### Searching aluminium vacancies for a wanted defect formation energy

Here we search 13 aluminium vacancies for a defect formation energy of 10.711 eV. The tolerance is 0.400 eV. We calculate one candidate after the other with SevenNet-l3i5 in SevenNet 0.13.0. Here is the outward shift of the neighbours of each candidate, as found in earlier calculations.

```
candidate,crystal structure,defect,mean outward shift of neighbours (Å)
AlIn2AsP2,Imm2,"Al vacancy, cell of 29 atoms",-0.18
Al5As3P2,Cm,"Al vacancy (site 2 of 5), cell of 29 atoms",-0.24
Al4InSb5,R3m,"Al vacancy (site 3 of 4), cell of 29 atoms",-0.25
La3Al2GaO9,P-3m1,"Al vacancy, cell of 44 atoms",0.10
ScAl2GaO6,R3,"Al vacancy (site 1 of 2), cell of 39 atoms",0.17
AlGa2As3,P3m1,"Al vacancy, cell of 53 atoms",-0.22
TaNbAl6,P4/mmm,"Al vacancy (next to 8 Al and 4 Ta), cell of 31 atoms",-0.02
Al4SnO8,C2/m,"Al vacancy (4-fold site), cell of 38 atoms",0.16
ScAl2Ga3N6,P3m1,"Al vacancy (site 2 of 2), cell of 35 atoms",0.39
AlInO3,R3c,"Al vacancy, cell of 39 atoms",0.16
GaAlAs2,Cm,"Al vacancy (site 2 of 3), cell of 23 atoms",-0.25
InAlSb2,R3m,"Al vacancy, cell of 27 atoms",-0.20
Al3InO6,R3,"Al vacancy (site 3 of 3), cell of 39 atoms",0.20
```

Earlier results for aluminium vacancies link the two properties: a larger outward shift of the neighbours mostly comes with a higher defect formation energy. This holds for aluminium vacancies, and we use it to guide the choice. The first candidate is the Al vacancy in Al4SnO8. Its defect formation energy comes out as 11.762 eV. We are above the target. So we look for a smaller outward shift of the neighbours. The Al vacancy in La3Al2GaO9, at 0.10 Å, gives 10.768 eV. The search is over after two runs: this crystal is the one we were looking for.